Sought: the biaxial strain in the (001) plane at which CdF2 (fluorite) has a volume per atom of 12.75 Å³, within 0.02 Å³. Calculated with LDA in VASP 6.6.1. Runs are possible only at the following settings: -1.6, -0.8, 0, +0.8 and +1.6 %.

The first run, at −0.8 %, gives 12.41 Å³.

The current value is too low. It is known that stretching a crystal usually gives it more volume. The next setting is therefore +0.8 %, giving 12.64 Å³.

By a straight line through the last two runs, the target lies near +1.57 %. At +1.6 %, the nearest available setting, the result is 12.75 Å³.

This is within the tolerance. The search is complete after three runs.